This section searches for the strain along [001] under uniaxial stress that gives MgGeO3 (C2/c) a minimum direct gap of 4.525 eV, within 0.010 eV, using HSE06@PBE in GPAW. All structures were first relaxed with PBEsol and then used as they were. The available settings are 0, +1.2, +2.4 and +3.6 %. Calculations at any other setting cannot be requested.

At +1.2 %, the first calculation gives 4.611 eV. Since the result is too high and a single point says nothing about the direction, we add a run at +2.4 %, which gives 4.553 eV. The result moved toward the target without reaching it, so the next run goes further, to +3.6 %, and gives 4.489 eV. Since +2.4 % and +3.6 % are neighbours and their results enclose 4.525 eV without either being within the tolerance, no available setting satisfies the criterion. The closest result, 4.553 eV, comes from +2.4 %. A straight line drawn between the two results meets the target at about +2.9 %.

All runs described so far are summarized below, listed in the order they were performed.

| strain (%) | minimum direct gap (eV) |
|---|---|
| 1.2 | 4.611 |
| 2.4 | 4.553 |
| 3.6 | 4.489 |